# Search over the biaxial strain in the (0001) plane for a desired volume per atom of TiCoSi (P-62m)

The target is a volume per atom of 12.207 Å³ for TiCoSi (P-62m), to within 0.030 Å³. Runs with PBEsol in GPAW at different values of the biaxial strain in the (0001) plane are used to locate it. The available settings for this search are -4.5, -3, -1.5 and 0 %, so the answer has to be taken from these alone.

A first calculation at 0 % gives a value of 12.619 Å³. Because stretching a crystal usually gives it more volume, a result that is too high tells us which side of the range to try next. We therefore choose −1.5 % and obtain 12.416 Å³. From a straight line through the latest two values, the target falls at roughly −3.0 %. Running the nearest setting, −3 %, gives 12.207 Å³. This is within the tolerance of the target, so the search ends here.